### Screening crystals of space group Pnma that contain lead by volume per atom

Calculations with PBEsol in GPAW search 10 crystals of space group Pnma that contain lead for a volume per atom of 37.45 Å³, within 0.90 Å³, one candidate at a time. The table below lists the mean atomic mass of each candidate, which is already known.

| candidate | mean atomic mass (u) |
|---|---|
| Sr2Pb | 127.5 |
| PbBr2 | 122.3 |
| PbF2 | 81.7 |
| CsPbI3 | 144.2 |
| SrInPb | 136.5 |
| PbCO3 | 53.4 |
| PbI2 | 153.7 |
| PbCl2 | 92.7 |
| ZrPb | 149.2 |
| CsPbCl3 | 89.3 |

For crystals of space group Pnma that contain lead, earlier results link a higher mean atomic mass to a larger volume per atom in most cases, and the search relies on this link. The first candidate is SrInPb, and its volume per atom is 30.88 Å³. To raise the result, the next candidate is ZrPb, whose mean atomic mass of 149.2 u is higher. It gives 23.71 Å³. Contrary to the rule of thumb, ZrPb takes the result further from the target. The mean atomic mass evidently does not decide everything, and we continue. To raise the result, the next candidate is PbI2, whose mean atomic mass of 153.7 u is higher. It gives 37.09 Å³. This meets the target of 37.45 Å³, so this crystal is the one sought.